For ReMoS4 (R3m), the pressure is sought that gives a volume per atom of 16.15 Å³, with a tolerance of 0.08 Å³. All runs use rev-vdW-DF2 in Quantum ESPRESSO. No setting other than 0, 1.5, 3 and 6 GPa can be used in the runs.

An initial run at 0 GPa returns 17.68 Å³.

The current result is too high. It is known that pressure lowers the volume per atom, so the search moves to 3 GPa, where the value is 16.72 Å³.

Estimate (straight line through the last two runs): about 4.8 GPa. Next run at 6 GPa, nearest available. Result: 16.11 Å³.

With this result inside the tolerance, the search is concluded.